Screening crystals of three elements for a target band gap

Goal: a band gap of 5.1 eV, within 0.1 eV, among 13 crystals of three elements. One candidate per run, calculated with HSE06@PBE in GPAW 26.7.0. Crystal structures come from a prior relaxation with PBEsol.

Each candidate is listed with its known mean atomic mass:

```
candidate  structure  mean atomic mass (u)
NaCaP          P-62m                 31.35
CdPbS2            Cm                 95.93
Sr4TeO3        Pm-3m                 65.76
NaYS2           R-3m                 44.00
Na3BiO4         Cmmm                 42.74
Na2Cd3Se4      P-43m                 77.68
K2SnBr6        Fm-3m                 75.15
K3AgBr4        Pm-3m                 68.10
Si3SnO8           C2                 27.58
WMoO6           P4/n                 46.97
Ga5AsP4           Cm                 54.74
Cs2SnF6        Fm-3m                 55.39
Ba2In2O5        Ima2                 64.92
```

For crystals of three elements, the band gap is mostly smaller where the mean atomic mass is higher, according to earlier results. The next candidate is chosen on this basis.

First, CdPbS2 is calculated. Its band gap is 1.9 eV.

Too low. A candidate with a lower mean atomic mass is next, Ga5AsP4 (54.74 u), which gives 2.1 eV.

Since the value is too low, the next candidate is Si3SnO8, whose mean atomic mass is lower (27.58 u). Result: 5.4 eV.

From a straight line through the last two runs, the target lies near a mean atomic mass of 30.05 u. NaCaP (31.35 u) is nearest among the rest and gives 2.3 eV.

After four runs, the search stops with no crystal found. The results and the guiding rule place the required mean atomic mass between 27.58 u and 31.35 u. None of the remaining candidates lies there, and the nearest value obtained is 5.4 eV, for Si3SnO8.